The question is at which biaxial strain in the (0001) plane the density of Nb6C5N (P-31m) comes to 8.089 g/cm³, within 0.008 g/cm³. It is settled by PBEsol calculations run in VASP. Runs are possible only at -1.5, -1, -0.5 and 0 %.

The first run, at 0 %, gives 8.036 g/cm³. Current result too low, and stretching a crystal usually lowers its density, so the search moves to -1 %. Result: 8.142 g/cm³. Drawing a straight line through the last two results puts the target near -0.50 %. Next run at -0.5 %, the nearest available, gives 8.090 g/cm³. This is within the tolerance, so the search ends.